At which share of Al replaced by Ga does the band gap of Al4C3 (R-3m) come to 0.170 eV, within 0.050 eV? I used PBEsol+D3(BJ) calculations in SIESTA to find out. I had relaxed the crystal structures with r2SCAN before these calculations. My runs can be set up at 0, 25, 62.5, 87.5 and 100 % and nowhere else.

A first calculation at 62.5 % gives 0.564 eV. This is above the target. To learn which way to go, I made a second run at 25 % and obtained 1.097 eV. The linear estimate from the last two runs is about 90 %. I used 87.5 %, the nearest setting available, and it gives 0.352 eV. Not yet far enough, though in the right direction. At 100 % the result is 0.146 eV. The result meets the target of 0.170 eV within the tolerance, so the search ends after four runs. From an interpolation between the runs, I estimate that exactly 0.170 eV is reached near 98.5 %.